The question is which strain along [100] under uniaxial stress gives SrLa2Cu2O6 (I4/mmm) a mean nearest-neighbour distance of 2.118 Å, within 0.001 Å. Runs at several settings with SevenNet-l3i5 in SevenNet answer it. For reference, the available settings are -3, -2, -1 and 0 %, and no others.

At -1 %, the first calculation yields 2.126 Å. The value so far is too high. Since stretching a crystal usually moves its atoms apart, the next run moves to -2 %, which gives 2.122 Å.

A linear estimate from the last two runs puts the target near -3.0 %. The closest setting that can be used is -3 %, and it gives 2.117 Å. The value is now close enough to 2.118 Å, and the search ends after three runs.